Target: a volume per atom of 19.4 Å³ ± 0.1 Å³ for Si (diamond). Runs with spline MEAM in LAMMPS vary the biaxial strain in the (001) plane until the target is met. Runs are possible only at -3, -2, -1 and 0 %.

Starting at 0 %, the calculation returns 20.0 Å³.

With the value too high, the search turns to −1 %, because stretching a crystal usually gives it more volume. The run gives 19.8 Å³.

By a straight line through the two latest runs, the target falls at about −3.0 %. The closest setting, −3 %, yields 19.4 Å³.

That is within the tolerance. The search ends after three runs.

This table collects the runs described above and keeps their original order.

| strain (%) | volume per atom (Å³) |
|---|---|
| 0 | 20.0 |
| −1 | 19.8 |
| −3 | 19.4 |